Finding the biaxial strain in the (001) plane that gives HfW2GeO10 (Pmm2) a set mean nearest-neighbour distance

Find, with SevenNet-l3i5 in SevenNet, the biaxial strain in the (001) plane that gives HfW2GeO10 (Pmm2) a mean nearest-neighbour distance of 1.8566 Å within 0.0010 Å. The calculations can be run at -3, -2, -1 and 0 % and at no other setting.

Start at 0 %, which gives 1.8796 Å. The current value is too high. As stretching a crystal usually moves its atoms apart, -2 % is the setting to try next. It gives 1.8646 Å. Drawing a straight line through the last two results gives roughly -3.1 %. The closest setting, -3 %, yields 1.8566 Å. The result is close enough to 1.8566 Å, so the search is complete after three runs.